Finding the isotropic strain that gives ZnTe (zinc blende) a target volume per atom

Using PBE in the unnamed plane-wave code, the isotropic strain was adjusted from run to run to bring the volume per atom of ZnTe (zinc blende) to 29.6 Å³, within 0.2 Å³. The available settings are limited to -2.62, 0, +0.78 and +2.12 %.

The first run, at −2.62 %, gives 27.2 Å³. It is known that a stretched lattice has more volume per atom. As the value at this point was too low, +0.78 % was chosen next and returned 30.2 Å³. On a straight-line estimate the target falls at about +0.10 %, so the next run is at the nearest setting, 0 %. It gives 29.5 Å³. This is within the tolerance of the target, so the search ends here.